Calculations with PET-MAD-S 1.6 in UPET 0.3.1 were used to determine the pressure at which the minimum optical phonon frequency of HfB2 (P6/mmm) reaches 447.2 cm⁻¹, within 2.0 cm⁻¹. No settings other than 0, 2.5, 5, 7.5 and 10 GPa were considered in the calculations.

The first run, at 0 GPa, gives 424.9 cm⁻¹.

A value that was too low was obtained in the first run, which used one of the two extreme settings. The remaining candidates all lay on one side, and 2.5 GPa was taken next. The result was 435.7 cm⁻¹.

A straight line through the last two runs reaches the target at about 5.2 GPa. The nearest available setting is 5 GPa, which gives 446.3 cm⁻¹.

This value lies within the tolerance, so the search was concluded after three runs.